Matching a formation energy specification within crystals of space group R-3m

This memo reports a search among 11 crystals of space group R-3m for one with a formation energy of −0.6293 eV/atom, to within 0.0400 eV/atom. Candidates are calculated one after another with BEEF-vdW using VASP. Below are the candidates with their mean nearest-neighbour distance, obtained in earlier calculations.

```
candidate  mean nearest-neighbour distance (Å)
MgZn3C4N8                                1.478
CdCN2                                    1.532
ZnCdC2N4                                 1.506
Zr2AlB6                                  2.011
ScAuTe2                                  2.702
ScAuO2                                   2.100
Al4CoIr2                                 2.525
ScAuSe2                                  2.523
ZnCN2                                    1.479
ScInTe2                                  3.099
MgSn3C4N8                                1.544
```

Guided by earlier results for crystals of space group R-3m, where a larger mean nearest-neighbour distance mostly came with a lower formation energy, the search picks candidates accordingly.

A first calculation for MgSn3C4N8 returns −0.0440 eV/atom.

That is too high, so a crystal with a larger mean nearest-neighbour distance is next: Zr2AlB6, with a mean nearest-neighbour distance of 2.011 Å. It gives −0.6359 eV/atom.

This is the crystal the search was looking for, so it ends here.